The task is to find, among 11 crystals that contain bismuth, one with an effective electron mass of 0.210 mₑ within 0.030 mₑ. Each candidate is calculated in turn with PBE in Quantum ESPRESSO.

Earlier calculations give the following values of minimum direct gap for the candidates.

| candidate | minimum direct gap (eV) |
|---|---|
| NbPb2BiO6 (Pmm2) | 1.9 |
| NaBiCl2F2 (P4mm) | 2.7 |
| ScBBi2O6 (R3) | 3.5 |
| Bi4PClO4 (C2/m) | 0.5 |
| ScInBi2O6 (R3) | 3.2 |
| ScPb2BiO6 (Fm-3m) | 1.8 |
| Ga2InBiO6 (R3) | 2.5 |
| GaBi3O6 (R3) | 2.4 |
| Na2Ca6BiSbO12 (R-3) | 2.3 |
| KNaBi2O6 (R3) | 1.3 |
| BiVO4 (I4_1/a) | 2.2 |

For crystals that contain bismuth, earlier results suggest that a larger minimum direct gap mostly comes with a larger effective electron mass. The candidates are picked with this in mind.

Starting with KNaBi2O6, the result is 0.420 mₑ. Since the value is too high, the search moves to a smaller minimum direct gap. The choice is Bi4PClO4 (0.5 eV), which gives 0.197 mₑ. Here the crystal meets the target of 0.210 mₑ, and no further candidates need checking.